## Reaching a wanted maximum zone-centre phonon frequency without LO shift in NiS (NiAs type) by adjusting the shear strain between [11-20] and [1-100]

For NiS (NiAs type), we look for the shear strain between [11-20] and [1-100] that brings the maximum zone-centre phonon frequency without LO shift to 185.4 cm⁻¹, allowing a deviation of 3.0 cm⁻¹, and we do so by running CHGNet 0.3.0 calculations in the chgnet package. The calculations, however, can be carried out only at 0, +1.2, +2.4 and +3.6 %, so any answer has to come from among these settings.

The first run, at 0 %, gives 127.4 cm⁻¹.

The first run was made at one end of the range of settings, and its value came out too low. Only settings on one side of it are left to try, so we turn next to +1.2 %, which gives 145.3 cm⁻¹.

A linear estimate from the last two runs places the target near +3.9 %. The nearest setting we can use is +3.6 %, and there the calculation gives 186.9 cm⁻¹.

That falls within the tolerance, so no further runs are needed, and the search is complete after three runs.